## Ionisation energy across films that contain silicon: search for a target value

I wanted to find which of 14 films that contain silicon has an ionisation energy of 8.89 eV, within 0.20 eV, calculating the ionisation energy for one candidate at a time with HSE06@PBE in GPAW. The crystal structures were relaxed beforehand with LDA.

I start from the band gap of the candidates, which earlier calculations have already determined. The values are listed below.

```
candidate      crystal structure                    film  band gap (eV)
Si5Se2O8(001)                  –  9 Å, Se at the surface          3.469
SiGe3(10-10)              P6_3mc        13.6 Å, H-capped          1.322
Ge2SiN4(010)              P2_1/m                   7.5 Å          2.222
Si3N4(0001)               P6_3/m                   5.8 Å          3.717
SiGe(001)                   Pmma        16.5 Å, H-capped          1.370
Si2N2O(010)               Cmc2_1                   5.5 Å          4.078
SiGe4(100)                  C2/m         5.7 Å, H-capped          2.378
SiGeN2O(100)                P2_1                   4.8 Å          4.356
HfSiC2(11-20)               P3m1                   6.7 Å          1.979
MgSiO3(001)                 Pnma                   4.8 Å          5.167
ZrSiO4(110)             I4_1/amd                   4.6 Å          6.018
SnSiO4(100)              P-42_1m                   6.7 Å          3.752
SiSn(0001)                  R-3m        20.6 Å, H-capped          1.133
In2Si2O7(110)               C2/m                   5.1 Å          4.134
```

Earlier results for films that contain silicon show that those with a larger band gap mostly have a higher ionisation energy. I use this to guide the choice.

I started with SiSn(0001) and obtained 4.77 eV. The result is below the target. Next came MgSiO3(001), with a larger band gap of 5.167 eV, which gave 7.36 eV. To bring the value up, I picked ZrSiO4(110), with a larger band gap (6.018 eV), and got 9.01 eV. That matches the target of 8.89 eV within the tolerance, so this is the crystal I was after.